### The ionisation energy of films with (11-20) faces and a search for a target value

There are 10 films with (11-20) faces to choose from, and the one wanted has an ionisation energy of 4.9 eV, to within 0.1 eV. Its ionisation energy is found by calculations with LDA in GPAW 26.7.0, done for one candidate after another. Before these calculations, the crystal structures were relaxed with PBEsol, which is another method. The table below lists the band gap of each candidate, taken from earlier calculations.

| candidate | crystal structure | film | band gap (eV) |
|---|---|---|---|
| Li2NbBiO6(11-20) | R-3 | 5.2 Å | 1.102 |
| MgBeO2(11-20) | P3m1 | 7.5 Å | 3.387 |
| Cd2HgTe2Se(11-20) | P3m1 | 6.7 Å | 1.119 |
| Ga4SbAsN2(11-20) | – | 7 Å, Sb at the surface | 0.526 |
| Al2GaAs2P(11-20) | P3m1 | 7.9 Å | 1.073 |
| GaN(11-20) | R-3m | 9.4 Å | 0.539 |
| In2PN(11-20) | R3m | 7.6 Å | 0.593 |
| LiInTe2(11-20) | P3m1 | 4.5 Å | 2.031 |
| Ga2AsP(11-20) | P3m1 | 3.9 Å | 1.831 |
| Cd2PI(11-20) | R3m | 4.3 Å | 2.232 |

The choice of candidates was guided by a trend seen in earlier results for films with (11-20) faces: those with a larger band gap mostly have a higher ionisation energy. The first candidate is In2PN(11-20), and its ionisation energy comes out as 5.3 eV. The value is too high. The next choice is therefore Ga4SbAsN2(11-20), which has a smaller band gap of 0.526 eV, and its result is 4.9 eV. With this value inside the tolerance, this crystal is the one that was looked for.